## Screening of crystals that contain zirconium for a target mean nearest-neighbour distance

Calculations with PBEsol in CP2K were run one candidate at a time to find which of 13 crystals that contain zirconium gives a mean nearest-neighbour distance of 2.7007 Å within 0.0400 Å. The candidates and their known mean atomic mass were as follows.

```
candidate      structure  mean atomic mass (u)
ZrPdSn      half-Heusler                   105
KLaZr2O6            Pmm2                    46
Zr3TiS8             Amm2                    48
Mg2ZrSnO6          Fm-3m                    35
ZrFe2Si2          I4/mmm                    52
ZrHfO4              Cmmm                    56
Zr2HfNb2N5           R3m                    62
ZrTaVSi6              P2                    55
ZrTi              P4/mmm                    70
ZrCu2Au          Heusler                   104
ZrSnO3              P4mm                    52
ZrGeO3              P4mm                    42
ZrAl              P4/mmm                    59
```

Among crystals that contain zirconium, earlier data showed mean atomic mass and mean nearest-neighbour distance mostly rising together: a higher mean atomic mass usually meant a larger mean nearest-neighbour distance. Candidates were picked accordingly. ZrTaVSi6 was calculated first. Its mean nearest-neighbour distance came out at 2.5460 Å. With the result too low, the search moved to a higher mean atomic mass: Zr2HfNb2N5 (62 u), which gave 2.2220 Å. Against expectation from the mean atomic mass, the result for Zr2HfNb2N5 moved away from the target. The search was continued. Since the value fell short of the target, ZrCu2Au was chosen for its higher mean atomic mass of 104 u. The result was 2.6929 Å. The requirement was met, and no further crystals were examined.